Among 13 crystals that contain boron, one is sought whose band gap lies within 0.1 eV of 1.3 eV. The band gap is obtained candidate by candidate from PBE+D3(BJ) calculations in PySCF 2.15.1. The calculations start from structures relaxed beforehand with PBEsol. Each candidate's mean atomic mass, known beforehand, is given in the table below.

| candidate | mean atomic mass (u) |
|---|---|
| Al2B3As5 (R3m) | 46 |
| Al2BP3 (I-4m2) | 26 |
| AlBAs2 (P-4m2) | 47 |
| BP (wurtzite) | 21 |
| BN (zinc blende) | 12 |
| BP (zinc blende) | 21 |
| Al2BP3 (C222_1) | 26 |
| BAs (zinc blende) | 43 |
| BSb (zinc blende) | 66 |
| AlBP2 (P-4m2) | 25 |
| Al3BP4 (P-43m) | 27 |
| Al2BP3 (C222) | 26 |
| AlBN2 (P-4m2) | 16 |

Within crystals that contain boron, earlier work shows that a smaller band gap is mostly found together with a higher mean atomic mass, and candidates are chosen accordingly.

1. The search begins with Al2BP3 (I-4m2), which gives 0.8 eV.
2. The result falls short of the target. The next candidate is therefore BP (zinc blende), whose mean atomic mass is lower at 21 u, and it yields 1.3 eV.

This crystal meets the target within the tolerance and is the one sought, found after two runs.